Tuning the surface energy of TiSi2 (Fddd) by thickness of a film with (100) faces

At which thickness of a film with (100) faces does TiSi2 (Fddd) have a surface energy of 1.963 J/m², to within 0.010 J/m²? We address this with PET-MAD-S 1.6 calculations in UPET 0.3.1. Runs were possible only at the settings 3.6, 4.8, 6 and 7.1 Å.

Run one is at 6 Å, with a result of 2.162 J/m².
This is too high. One run does not show which direction to go, so a second run is made at 3.6 Å. It gives 1.956 J/m².
The result falls within the tolerance. In total, the search took two runs.